## Minimum optical phonon frequency of HfNbC2 (P4/mmm) as a function of biaxial strain in the (001) plane

This search finds the biaxial strain in the (001) plane that brings the minimum optical phonon frequency of HfNbC2 (P4/mmm) to 178.9 cm⁻¹, with a tolerance of 2.0 cm⁻¹. All runs were done with PBE in CP2K 2026.2. Only the settings 0, +1.5, +3 and +4.5 % can be used here, so any value in between has to be judged from these runs.

Starting at +4.5 %, we obtain 151.4 cm⁻¹. We began at the edge of the range of settings, and the value fell short. The search can only continue on the remaining side, and the next candidate is +3 %, giving 167.9 cm⁻¹. Drawing a straight line through the last two results, the target falls at about +2.0 %. The nearest setting we can use is +1.5 %. It gives 179.4 cm⁻¹. This falls inside the tolerance, so no further runs are needed. In total the search took three runs.